We search 14 crystals that contain tungsten for one with a mean nearest-neighbour distance of 2.007 Å, within 0.030 Å. Each candidate is calculated in turn with PET-OMat-S in UPET 0.3.1. We already know the mean atomic mass of all candidates. It is listed here.

| candidate | structure | mean atomic mass (u) |
|---|---|---|
| WMo5 | P2/m | 110.6 |
| Ta2WB6 | R-3m | 67.8 |
| AlRhRuW | P4mm | 103.7 |
| TiAl2Co4W | P4/mmm | 65.2 |
| TiRu2WN2 | P4mm | 77.0 |
| CsNbWO6 | Imma | 56.2 |
| NbWSi2Ge2 | Amm2 | 79.7 |
| HfW2Mo3N6 | P-3m1 | 76.5 |
| CrWO6 | P4/mmm | 41.5 |
| Ta2WMo2 | Cm | 147.5 |
| BaWO4 | I4_1/a | 64.2 |
| Ta2W3CN4 | Amm2 | 98.1 |
| WSi3C4 | P-43m | 39.5 |
| TiNi3Ru3W | Pmm2 | 88.9 |

Earlier work on crystals that contain tungsten shows that their mean nearest-neighbour distances mostly grow with their mean atomic masses, so the mean atomic mass of a candidate is a fair guide to its mean nearest-neighbour distance. The first candidate is TiRu2WN2, and its mean nearest-neighbour distance comes out as 2.039 Å. We need a lower value, so we choose HfW2Mo3N6 with its lower mean atomic mass of 76.5 u. It gives 2.177 Å. The rule of thumb fails for HfW2Mo3N6, whose result lies further from the target. So the mean atomic mass is only part of the story, and we go on. We need a lower value, so we choose BaWO4 with its lower mean atomic mass of 64.2 u. It gives 1.985 Å. This is the crystal we were after, which ends the search after three runs.